Among 11 crystals of space group I4_1md that contain sulfur, the one with a band gap of 2.0 eV, within 0.1 eV, was sought. The band gap was calculated for one candidate at a time at the PBEsol level with GPAW. Values of the volume per atom are available from earlier calculations for all candidates and are collected in the following table.

```
candidate   volume per atom (Å³)
In2TeS2                   30.792
MgAl2Se2S2                20.338
SnSeS                     24.652
TaS                       15.039
B2TeS2                    16.367
VS                        12.857
Ga2S3                     24.319
Ga2TeS2                   25.441
TiS                       14.312
Al2TeS2                   24.900
NbS                       15.112
```

Among crystals of space group I4_1md that contain sulfur, a larger volume per atom has been found in earlier results to go mostly with a larger band gap, and the selection was guided accordingly. For NbS, the first candidate, the band gap was calculated as 0.0 eV. The result lay below the target. Accordingly, a candidate with a larger volume per atom was selected, namely Ga2TeS2 (25.441 Å³), which gave 2.0 eV. With this value, the crystal sought was found, and no further candidates were examined.